Which pressure brings the minimum direct gap of NaN3 (R-3m) to 4.291 eV, give or take 0.020 eV? The calculations below, done with PBEsol+D3(BJ) in GPAW, settle it. For the structures themselves, a prior relaxation with r2SCAN was used. The available runs are at 0, 2.5, 5, 7.5 and 10 GPa, and computing at any other setting was not possible.

Starting at 0 GPa, the result is 4.418 eV. With the first run at the end of the range already too high, the search could only move one way. Running 2.5 GPa gave 4.327 eV. Still short of the target after a step the right way, so the run goes on to 7.5 GPa. It gives 4.152 eV. The runs at 2.5 GPa and 7.5 GPa fall on either side of the target. Going to 5 GPa, between the two, gives 4.242 eV. Since 2.5 GPa and 5 GPa are adjacent settings and their results straddle 4.291 eV without either landing within tolerance, there is nothing more to try. The nearest is 2.5 GPa, giving 4.327 eV. Drawing a straight line between the two gives about 3.6 GPa.